# Finding the biaxial strain in the (0001) plane that gives Al3InN4 (P6_3mc) a target volume per atom

For Al3InN4 (P6_3mc), the biaxial strain in the (0001) plane is varied until the volume per atom comes to 12.00 Å³ within 0.03 Å³. Runs use UPET with PET-OMat-S. Only the settings 0, +1, +2 and +3 % are available for runs.

At 0 %, the first calculation gives 11.81 Å³.

It is known that stretching a crystal usually gives it more volume. As the value so far is too low, +1 % is chosen next and yields 11.98 Å³. The tolerance is met, which completes the search after two runs.